Problem: at which pressure does the volume per atom of Mo (bcc) reach 15.303 Å³, within 0.010 Å³? I answer this with PBEsol calculations in GPAW. I can only carry out calculations at 0, 1.5, 3 and 4.5 GPa and at no other setting.

The first run, at 4.5 GPa, gives 15.064 Å³. The result is too low. I know that pressure lowers the volume per atom, so the next setting is 3 GPa. It gives 15.142 Å³. A linear estimate from the last two runs puts the target at about -0.1 GPa. I use the nearest setting, 0 GPa, and obtain 15.304 Å³. That is close enough to the target of 15.303 Å³, and I stop.